Biaxial strain in the (001) plane as a control on the volume per atom of InTlAsBr (Fmmm)

For InTlAsBr (Fmmm), we search for the biaxial strain in the (001) plane that yields a volume per atom of 32.340 Å³ within 0.080 Å³, running PBE calculations in VASP. Only the settings -1.5, 0, +1.5 and +3 % enter the calculations, so the answer must come from among them.

We begin at 0 % and obtain 31.269 Å³. The current result is too low, and stretching a crystal usually gives it more volume. The next run therefore uses +3 % and yields 32.385 Å³. This meets the target of 32.340 Å³ within the tolerance, so no further runs are needed. The runs, interpolated, give exactly 32.340 Å³ at about +2.88 %.